The question was at which thickness of a film with (100) faces the ionisation energy of Pb3O4 (Pbam) would reach 6.990 eV, within 0.010 eV. Calculations with HISS in the unnamed plane-wave code were used to answer it. Before these calculations, the structures had been relaxed with a different method, HSE06. Calculations could be performed at 6.8, 10.2, 13.6 and 17 Å, and at these settings alone.

At 6.8 Å, the first calculation yielded 7.151 eV. The first run used the extreme setting at one end of the available range, and its value was already too high. Only settings on one side of it could therefore bring the value down, and the next run used 10.2 Å, which gave 7.046 eV. The value had moved the right way but not far enough. The next run was made further along, at 13.6 Å, and gave 6.986 eV. The result was therefore close enough to the target of 6.990 eV, and no further runs were made.